Aim: the biaxial strain in the (0001) plane that brings the band gap of Si3Ge3N8 (P-6) to 4.51 eV, within 0.03 eV. Method: HSE06@PBE in GPAW 26.7.0. Before these calculations, I had relaxed the crystal structures with PBEsol. My calculations are restricted to the settings -2, -1, 0, +1 and +2 %, so I cannot evaluate any value in between.

At −2 %, the first calculation yields 4.92 eV. The first run, at the extreme end of the available settings, gave a result that was too high, so only the settings on one side of it remain. I continue with 0 %, which gives 4.76 eV. A straight line through the last two runs reaches the target at about +3.1 %. The nearest available setting is +2 %, which gives 4.26 eV. Drawing a straight line through the last two runs puts the target at roughly +1.0 %. I take +1 %, the nearest available, and get 4.53 eV. This is close enough to 4.51 eV, so no further run is needed.